On the biaxial strain in the (0001) plane required for a prescribed mean nearest-neighbour distance of GaIn3Te4 (P3m1)

For GaIn3Te4 (P3m1), the biaxial strain in the (0001) plane is sought at which the mean nearest-neighbour distance comes to 2.758 Å, with a tolerance of 0.001 Å. The runs are PBE+D3(BJ) calculations performed in CP2K. Calculations can be carried out only at -3, -2, -1 and 0 %.

A first calculation at 0 % gives 2.765 Å. The current value is too high. It is known that stretching a crystal usually moves its atoms apart. The search therefore moves to -2 %, which yields 2.750 Å. From a linear estimate based on the last two runs, the target lies at about -0.9 %. The next run is therefore made at -1 %, the nearest available setting, and gives 2.758 Å. With 2.758 Å at -1 %, the target of 2.758 Å is met, after three runs.